For MgSiO3 (Cmcm), the strain along [100] under uniaxial stress giving a band gap of 4.943 eV (within 0.020 eV) is determined by PBEsol calculations in VASP 6.6.1. The available settings are limited to -1.2, 0, +1.2 and +2.4 %.

The first run, at +1.2 %, gives 4.783 eV. The value is too low. With a single run the direction is unclear, so a second run is made at -1.2 %. It gives 5.029 eV. A linear estimate from the last two runs gives about -0.4 %. The closest setting available is 0 %, which yields 4.949 eV. The result is within tolerance, which ends the search after three runs.